# Finding the biaxial strain in the (001) plane that gives TiNbV2Si8 (Pmm2) its target density

We want the biaxial strain in the (001) plane at which the density of TiNbV2Si8 (Pmm2) comes to 4.71 g/cm³, give or take 0.01 g/cm³. Calculations with PET-OMat-S in UPET 0.3.1 should tell us. For this study, runs are limited to -2, -1, 0, +1 and +2 %, with nothing in between.

We start at 0 % and get 4.65 g/cm³. So far the result is too low. We know that stretching a crystal usually lowers its density, so that points to -1 % as the next setting. It gives 4.71 g/cm³. That result is within the tolerance, which wraps up the search after two runs.